**A search through crystals of three elements for a given volume per atom**

We search 8 crystals of three elements for a volume per atom of 14.2 Å³, within 0.3 Å³. Each candidate needs its own calculation. These use MACE-MPA-0 in MACE 0.3.16.

For all candidates, the mean atomic mass is known in advance. It is listed below.

```
candidate,structure,mean atomic mass (u)
InNi2Sb,Pmma,88.49
LaMnSi,P4/nmm,73.98
IrMoO5,Amm2,52.60
Cu2CN2,I4/mmm,33.42
Si2SnC3,P3m1,35.15
CaPbSe2,R-3m,101.31
HfCoO3,R3c,57.08
VAgS3,R3c,51.00
```

Earlier data on crystals of three elements help here. In these, the volume per atom is mostly larger where the mean atomic mass is higher. This tells us which candidate to try.

Cu2CN2 is calculated first. Its volume per atom is 12.3 Å³.

The last result is too low. We therefore try Si2SnC3, whose mean atomic mass of 35.15 u is higher. This gives 12.4 Å³.

We are below the target. Next is VAgS3, with a higher mean atomic mass of 51.00 u. Its result is 18.7 Å³.

The search ends here without a match. Based on the results so far and the rule that guided the search, the wanted crystal should have a mean atomic mass between 35.15 u and 51.00 u. None of the untried candidates has a mean atomic mass in that range. The closest result was that of Si2SnC3, with 12.4 Å³. The search took three runs in total.